Suppose we want the volume per atom of H5C9SClO (P-1) to be 11.539 Å³, give or take 0.100 Å³. What pressure is needed? Calculations with HSE06+D3, using VASP, will tell us. Each calculation has to use one of the settings listed here: 0, 2, 4 and 8 GPa.

Starting at 2 GPa, we obtain 10.181 Å³.

With the value currently too low, we can use the fact that pressure lowers the volume per atom. This points us to 0 GPa, which gives 11.509 Å³. The result is close enough to the target value of 11.539 Å³, so no further runs are needed.